We look for a crystal with a band gap of 3.71 eV, give or take 0.10 eV, among 10 crystals that contain tin. Each candidate is calculated in turn with SCAN in VASP. Structural relaxation was done beforehand with PBE.

Below are the candidates together with their known mean atomic mass.

```
candidate	mean atomic mass (u)
Sr3ZrSn2O9 (Cmmm)	49.03
LiAgSnSb2 (P-4m2)	95.41
TiSnPb2O6 (R3m)	67.70
HfSnS4 (Imma)	70.91
Si3SnO8 (C2/m)	27.58
Sn3Se2O4 (C2)	64.23
Sr2ZrSnO6 (P4/mmm)	48.12
SiSn2Pb7 (R3m)	171.59
SiGe2SnO8 (Pmmm)	35.00
KSn2BiO6 (Amm2)	58.15
```

In crystals that contain tin, as earlier results show, the band gap mostly decreases as the mean atomic mass becomes higher. This served as our guide in the search.

Our first candidate, SiGe2SnO8, gives a band gap of 1.73 eV.

Too low, so we move to a lower mean atomic mass. The candidate Si3SnO8 has 27.58 u and gives 3.75 eV.

That is within tolerance: Si3SnO8 gives 3.75 eV, against a target of 3.71 eV.